We calculate the density of states near the Fermi level of 8 crystals of four elements one after the other with LDA in VASP, until a value lies within 0.01 states/eV per atom of 0.35 states/eV per atom. The structures had been relaxed with r2SCAN+rVV10 before these calculations. Already available is the mean atomic mass of every candidate, as shown below.

```
candidate          mean atomic mass (u)
HfSi3Ge2C2 (P3m1)                 54.00
CaZnGeAs2 (P-6m2)                 65.59
PtMoSeS3 (Pm)                     77.70
CaZnGeBi2 (P-6m2)                119.21
GaInSbN (Cm)                      80.08
MoSnSeS3 (Pm)                     64.97
SiSnPbC (R3m)                     91.50
GaBAsN (P3m1)                     42.37
```

For crystals of four elements, earlier results indicate that the density of states near the Fermi level is mostly higher where the mean atomic mass is higher. The choice of candidates follows this trend.

For HfSi3Ge2C2, the first candidate, the density of states near the Fermi level comes out at 0.29 states/eV per atom. That is too low, so a crystal with a higher mean atomic mass comes next: MoSnSeS3, with a mean atomic mass of 64.97 u. It gives 0.34 states/eV per atom. This is the crystal the search was looking for.